# Matching a target electron affinity within films with (001) faces

Which of 16 films with (001) faces has an electron affinity of 3.10 eV, within 0.10 eV? Runs with PBE in VASP test one candidate at a time.

The candidates and their band gap, as known from earlier calculations, are as follows.

| candidate | crystal structure | film | band gap (eV) |
|---|---|---|---|
| MgTa2O6(001) | P4_2/mnm | 4.6 Å | 1.63 |
| PbCO3(001) | Pnma | 12.8 Å | 3.25 |
| Si(001) | diamond | 12.2 Å, H-capped | 1.12 |
| RbBH4(001) | – | 10 Å, H at the surface | 5.60 |
| ZnF2(001) | rutile | 6.3 Å | 3.80 |
| Y2HfO5(001) | Cmcm | 10.9 Å | 3.03 |
| Li2HIO(001) | Pnma | 9.9 Å | 3.73 |
| Pb3Se2S(001) | Immm | 19.6 Å | 0.32 |
| Hf2S3O(001) | P2_1 | 19.7 Å | 1.38 |
| Rb5H4Cl(001) | I4/mmm | 12.4 Å | 2.77 |
| Ba2HfO4(001) | I4/mmm | 13.5 Å | 2.66 |
| ZrO2(001) | P2_1/c | 5.3 Å | 3.92 |
| Ge(001) | P4_32_12 | 3.6 Å, H-capped | 2.68 |
| Na4SnS4(001) | P-42_1c | 14.0 Å | 2.03 |
| SrO(001) | rock salt | 15.6 Å | 2.43 |
| RbF(001) | rock salt | 8.6 Å | 4.81 |

The choice uses a trend seen before in films with (001) faces. Crystals of this kind with a larger band gap mostly have a smaller electron affinity.

Run 1 is for Si(001). It gives 3.87 eV. The last result is too high, so the search moves to a larger band gap. MgTa2O6(001) (1.63 eV) gives 5.87 eV. The result for MgTa2O6(001) moved away from the target. This goes against the rule of thumb. So the band gap is not all that counts. The search goes on. Since the value was too high, the next candidate needed a larger band gap. We took ZrO2(001) (3.92 eV), which gave 3.12 eV. It meets the target of 3.10 eV within the tolerance. The search stops after three runs.